This section searches for the strain along [11-20] under uniaxial stress that brings the transverse strain of Zr2Al3C4 (P6_3/mmc) to 0.3 %, within 0.1 %. All runs use MACE-MPA-0 in MACE 0.3.16. The calculations are possible at -2, -1, +1 and +2 % and at no other setting.

The search starts at +1 %, where the result is -0.3 %. So far the result is too low. We know that a crystal that is stretched in one direction usually shrinks across it. This points to -2 %, which yields 0.6 %. From a linear estimate based on the last two runs, we expect the target near -1.0 %. We run at -1 %, the closest available setting, and obtain 0.3 %. This meets the target of 0.3 % within the tolerance, and the search finishes after three runs.